Finding the strain along [100] under uniaxial stress that gives Al2Ga3InAs4P2 (P1) the wanted transverse strain

For Al2Ga3InAs4P2 (P1), we search for the strain along [100] under uniaxial stress that gives a transverse strain of −0.219 % within 0.050 %, calculating each setting with PBEsol in the unnamed code. Keep in mind that calculations are available only at -2, -1, +1 and +2 %, so the answer has to be one of these settings.

The calculation at +2 % comes out at −0.486 %. So far the result is too low. Recall that a crystal that is stretched in one direction usually shrinks across it. Following that, we try −1 % next and obtain 0.254 %. Fitting a straight line to the last two results suggests +0.9 %. Rounding to the nearest available setting, we run +1 % and get −0.247 %. The target is met within the tolerance, and the search is complete.